Which of 10 crystals that contain lithium has a band gap of 4.8 eV, to within 0.1 eV? To answer this, candidates are calculated one after another with LDA, using GPAW. Prior to these calculations, the crystal structures had been relaxed with PBE.

The known values of mean atomic mass for the candidates are collected in the table below.

```
candidate     structure  mean atomic mass (u)
Li2InPb          I4/mmm                    84
NaLiTiCu2Se4      P-42m                    58
Li2GeS3              Cc                    30
KLiTa2O6             R3                    50
Li2NbBiO6           R-3                    41
Li2FeTe2          P-4m2                    65
LiAg2Ge         Heusler                    74
LiMn2Te4         spinel                    90
NaLi3H8Cl4O4       C2/m                    13
Li2TaPO6            R-3                    32
```

Earlier results for crystals that contain lithium show that those with a higher mean atomic mass mostly have a smaller band gap, and this guides the choice of candidates.

The search started from Li2FeTe2, for which the calculated band gap is 0.0 eV. The result lies below the target. Accordingly, NaLi3H8Cl4O4 was selected, whose mean atomic mass of 13 u is lower. Its calculation yielded 4.8 eV. This crystal is therefore the one sought, and the search is concluded after two runs.